# Pressure and the density of Ga2Tl2Se3S (P3m1)

The question here is at which pressure the density of Ga2Tl2Se3S (P3m1) comes within 0.010 g/cm³ of 6.570 g/cm³. I answered it with PBE+D3(BJ) calculations in VASP 6.6.1. Calculations are possible at 0, 0.5, 1 and 1.5 GPa only, and at no other setting.

A first calculation at 0 GPa gives 6.361 g/cm³. The current value is too low. From physics, pressure raises the density. The next setting is therefore 1 GPa, and there the value is 6.566 g/cm³. With this result the search is finished, after two runs in total.